## Finding the biaxial strain in its plane at which GaInSe2 (single layer) reaches a target mean nearest-neighbour distance

The question is at which biaxial strain in its plane the mean nearest-neighbour distance of GaInSe2 (single layer) reaches 2.6026 Å, within 0.0020 Å. This can be answered with calculations using PBE in GPAW. The set of settings is fixed at 0, +1.2, +2.4 and +4.8 %, and runs outside that set are not possible.

The first calculation is at +4.8 % and yields 2.6375 Å. The value so far is too high. Since stretching a crystal usually moves its atoms apart, the next setting to try is +2.4 %, which gives 2.6150 Å. From a straight line through the two most recent results, the target should be at about +1.1 %. The run at +1.2 %, as close as possible to that, gives 2.6040 Å. This result is close enough to 2.6026 Å, and the search ends after three runs.